### Target volume per atom in crystals of space group Fmmm

We search 12 crystals of space group Fmmm for a volume per atom of 10.932 Å³, within 0.500 Å³. One candidate is calculated at a time, with PBEsol in the unnamed plane-wave code.

The mean atomic mass is already known for each candidate:

| candidate | mean atomic mass (u) |
|---|---|
| TiW2 | 138.52 |
| Mn2Fe3Ni7 | 57.36 |
| MnCoB | 41.56 |
| W2MoSi6 | 70.24 |
| NaAuPb | 142.39 |
| TaW6 | 183.43 |
| Ta2F | 126.97 |
| Cd3Br2Cl2F2 | 67.33 |
| Al2Co3Au3 | 102.71 |
| Al2Co3Ag3 | 69.30 |
| Ti3TaMn4 | 68.04 |
| Ti3NbMn4 | 57.03 |

Earlier results for crystals of space group Fmmm show that those with a higher mean atomic mass mostly have a larger volume per atom. This guides the choice.

First we calculate TiW2. The volume per atom is 15.675 Å³. Above the target, so we move to a lower mean atomic mass. Al2Co3Au3 has 102.71 u and gives 13.576 Å³. By a straight line through the last two points, the target lies at a mean atomic mass near 57.60 u. We pick Mn2Fe3Ni7, with 57.36 u. It gives 10.841 Å³. This crystal is the match. The search took three runs.